**Selection by substitution energy within a set of silver-doped crystals**

The aim was to find, among 11 silver-doped crystals, a crystal whose substitution energy equals 3.910 eV to within 0.100 eV. Each candidate was calculated in turn using r2SCAN in the unnamed code. The table below gives the distance to the site's neighbours of every candidate as known from previous calculations.

| candidate | crystal structure | defect | mean distance to neighbours (Å) |
|---|---|---|---|
| Na2Be2O3 | P2_1/c | Ag-doped, cell of 28 atoms | 2.335 |
| AuSb2 | Pa-3 | Ag-doped, cell of 24 atoms | 2.814 |
| CoNi3Si8 | Cmmm | Ag-doped, cell of 24 atoms | 2.491 |
| CdS | wurtzite | Ag-doped, cell of 36 atoms | 2.524 |
| Cu3Pt | Cu3Au type | Ag-doped, cell of 32 atoms | 2.625 |
| MgPt5P | P4/mmm | Ag-doped, cell of 28 atoms | 2.829 |
| MgS | P6_3mc | Ag-doped, cell of 32 atoms | 2.525 |
| MgGeO3 | R-3 | Ag-doped, cell of 40 atoms | 2.238 |
| InPd | CsCl type | Ag-doped, cell of 32 atoms | 2.892 |
| AlPt3 | P4/mbm | Ag-doped, cell of 32 atoms | 2.841 |
| Pb2SeS | P4/mmm | Ag-doped, cell of 32 atoms | 2.970 |

Earlier data for silver-doped crystals suggest that the distance to the site's neighbours and the substitution energy vary in opposite directions: where the distance to the site's neighbours is larger, the substitution energy is mostly lower. The choice of candidates followed this pattern.

For the first candidate, Ag-doped InPd, the calculation gave 0.302 eV.

Since the value was too low, Ag-doped CoNi3Si8 was calculated next, its distance to the site's neighbours of 2.491 Å being smaller. The result was 3.969 eV.

This crystal thus satisfies the target of 3.910 eV and concludes the search.